**Finding the biaxial strain in its plane that gives SbAsTe2Se (single layer) the wanted maximum zone-centre phonon frequency without LO shift**

We look for the biaxial strain in its plane that brings the maximum zone-centre phonon frequency without LO shift of SbAsTe2Se (single layer) to 177.75 cm⁻¹, with a tolerance of 1.00 cm⁻¹. The calculations use MACE-MPA-0 as implemented in MACE 0.3.16. The calculations are limited to a fixed set of settings, namely 0, +1.5, +3 and +6 %.

At 0 %, the starting point, the result is 205.12 cm⁻¹.

Next came +3 %, which gave 192.60 cm⁻¹. It was chosen because the first run, made at the outermost setting, had produced a value that was too high, leaving only the settings on one side.

A straight line through the last two runs reaches the target at about +6.6 %. The nearest available setting is +6 %, which gives 177.36 cm⁻¹.

This is close enough to the target of 177.75 cm⁻¹, within the tolerance, and the search ends after three runs.